Which of 13 crystals that contain aluminium has a formation energy of -0.723 eV/atom within 0.030 eV/atom? Formation energy is calculated one candidate at a time with PBE in VASP.

Each candidate's volume per atom is already known from earlier calculations:

```json
[
  {"candidate": "Y4AlGa3N8", "structure": "Pm", "volume per atom (Å³)": 15.1},
  {"candidate": "AlGa2N3", "structure": "Cc", "volume per atom (Å³)": 11.4},
  {"candidate": "ScAl2GaIn2N6", "structure": "Cm", "volume per atom (Å³)": 13.1},
  {"candidate": "Al2Ga2Cu7", "structure": "P-6m2", "volume per atom (Å³)": 13.6},
  {"candidate": "AlGa2In2As5", "structure": "Cm", "volume per atom (Å³)": 25.9},
  {"candidate": "Al2Ga2AsP3", "structure": "Amm2", "volume per atom (Å³)": 21.5},
  {"candidate": "ScAl2Ga2N5", "structure": "P-1", "volume per atom (Å³)": 9.6},
  {"candidate": "Al4SbAs2P", "structure": "Cm", "volume per atom (Å³)": 24.4},
  {"candidate": "TiAl4Co", "structure": "R-3m", "volume per atom (Å³)": 17.2},
  {"candidate": "AlGa3SbAs3", "structure": "Cm", "volume per atom (Å³)": 25.3},
  {"candidate": "Al2In2Sb3As", "structure": "Fmm2", "volume per atom (Å³)": 31.3},
  {"candidate": "NbAlRu2", "structure": "Heusler", "volume per atom (Å³)": 14.8},
  {"candidate": "YMnAl3", "structure": "Pnma", "volume per atom (Å³)": 18.4}
]
```

In earlier results for crystals that contain aluminium, volumes per atom and formation energies mostly rise together: a larger volume per atom usually means a higher formation energy. This guides the choice.

Candidate 1 is YMnAl3, with a formation energy of -0.337 eV/atom. Above the target, so a smaller volume per atom is tried next. ScAl2Ga2N5, at 9.6 Å³, gives -0.818 eV/atom. Linear estimate for volume per atom: about 11.3 Å³. Next AlGa2N3, the nearest remaining at 11.4 Å³: -0.771 eV/atom. The last two results, joined linearly, point to a volume per atom of about 13.2 Å³. Of those left, ScAl2GaIn2N6 is closest (13.1 Å³). Result -0.744 eV/atom. Done after four runs: ScAl2GaIn2N6 reaches -0.744 eV/atom.